Target: a minimum direct gap of 1.656 eV for CsPbCl3 (cubic perovskite), within 0.020 eV, reached by adjusting the biaxial strain in the (001) plane. Each run is a PBEsol+D3(BJ) calculation in Quantum ESPRESSO 7.5. Structures were relaxed beforehand with PBEsol, not with the method used here. Runs are restricted to the settings -3, -2, -1 and 0 %.

First, 0 % is tried, giving 1.809 eV. An extreme setting was used first and produced a result above the target. Only one side of the range is left to search. -2 % gave 1.502 eV.

A straight line through the last two runs reaches the target at about -1.0 %. The nearest available setting, -1 %, gives 1.661 eV. This is close enough to the target. The search was completed in three runs.